For Pd (fcc), a transverse speed of sound of 1.00 km/s is targeted, with a tolerance of 0.04 km/s. The share of Pd replaced by Au is varied, and each setting is calculated with PBE in Quantum ESPRESSO. Only the settings 0, 25, 50, 75 and 100 % are accessible in the calculations.

The first run, at 50 %, gives 1.66 km/s.

The result lies above the target. To find the direction, a second run follows at 0 %, giving 1.91 km/s.

The result moved away from the target. The search therefore turns to 75 %, on the opposite side, which gives 1.17 km/s.

The last two runs suggest, by a linear estimate, a setting of about 92 %. The closest available one is 100 %. It gives 1.01 km/s.

The target was 1.00 km/s, and this result lies within the tolerance. The search therefore ends.